## Targeting a given minimum direct gap within crystals that contain selenium

The question is which of 14 crystals that contain selenium has a minimum direct gap of 1.46 eV, within 0.09 eV. The minimum direct gap is calculated with LDA in Quantum ESPRESSO, one candidate at a time. All structures were first relaxed with PBEsol and then used for these calculations.

The table gives the known mean atomic mass of every candidate.

```
candidate      structure  mean atomic mass (u)
La3Y3TaNbSe14         P1                    94
NaLaSe2             R-3m                    80
AlAgSe2            I-42d                    73
GePb4TeSe4           R3m                   134
Zn3Be2Se4S         I-4m2                    56
Zn2SeS             P-4m2                    60
KLaSe2              R-3m                    84
Rb2SeI3Cl3           R3m                    82
ZnPb5SeS5             P2                   112
Ge5Te2Se2S            Cm                    81
Zn2Cd2SeS3          P3m1                    66
Cd4Te3Se              Pm                   114
NaSbTeSe             R3m                    88
Ge4SnTe2Se3          R3m                    90
```

For crystals that contain selenium, earlier results link a higher mean atomic mass with a smaller minimum direct gap in most cases, which indicates where to look next.

AlAgSe2 comes first and gives 0.94 eV.

The next candidate, Zn2SeS, has a lower mean atomic mass of 60 u, chosen because the last result was too low. Its result is 1.42 eV.

With this result the crystal sought is found, and no further candidates are examined.